Screening films with (110) faces by ionisation energy: a guide for beginners

In this example we have 11 films with (110) faces and want to find one whose ionisation energy is 5.0 eV, within 0.1 eV. The ionisation energy is calculated for one candidate at a time, using r2SCAN in VASP.

We can draw on earlier calculations here, since they give the band gap of every candidate. The table that follows summarizes them.

| candidate | crystal structure | film | band gap (eV) |
|---|---|---|---|
| Na2Se(110) | antifluorite | 9.7 Å | 2.60 |
| TiCoBi(110) | half-Heusler | 4.2 Å | 0.24 |
| YAsO4(110) | I4_1/amd | 7.5 Å | 4.23 |
| Li3ICl2(110) | I4/mmm | 8.2 Å | 5.70 |
| TaNO(110) | P2_1/c | 10.5 Å | 2.13 |
| MgGeP2(110) | I-42d | 4.1 Å | 1.62 |
| TiRuTe(110) | half-Heusler | 8.6 Å | 0.40 |
| AgInTe2(110) | I-42d | 9.1 Å | 1.40 |
| Nb2O5(110) | C2/m | 11.0 Å | 2.77 |
| Si3Sn(110) | C2/m | 11.6 Å, H-capped | 1.37 |
| K2O(110) | antifluorite | 11.2 Å | 1.42 |

For films with (110) faces, earlier results suggest that a larger band gap usually goes together with a higher ionisation energy. This gives us a useful hint about which candidate to try next. The first candidate is Nb2O5(110), and the calculation gives an ionisation energy of 7.0 eV. Since the result is too high, the next candidate should have a smaller band gap. TiRuTe(110), at 0.40 eV, gives 4.1 eV. From a linear estimate based on the last two results, the target lies at a band gap of about 1.14 eV. Among those left, Si3Sn(110) is nearest (1.37 eV) and gives 4.9 eV. So this is the crystal we were looking for, with a result close enough to 5.0 eV. The search took three runs.